**The density of MgCO3 (R-3c) as a function of the biaxial strain in the (10-10) plane**

We want to find the biaxial strain in the (10-10) plane at which the density of MgCO3 (R-3c) reaches 3.059 g/cm³, within 0.007 g/cm³. To answer this, we run LDA calculations in CP2K. The settings open to us are limited to -0.8, 0, +0.8 and +1.6 %, so only these can be considered.

A first run at +0.8 % gives a value of 3.041 g/cm³. We know that stretching a crystal usually lowers its density. With the current value too low, this points to 0 % as the next setting, and the run there gives 3.076 g/cm³. Between 0 % and +0.8 % there is no further setting to try, and the target of 3.059 g/cm³ sits between their results without either one being close enough. We therefore report 0 %, whose result of 3.076 g/cm³ is the closer one. If the value changed linearly between the two, the target would be reached at about +0.39 %.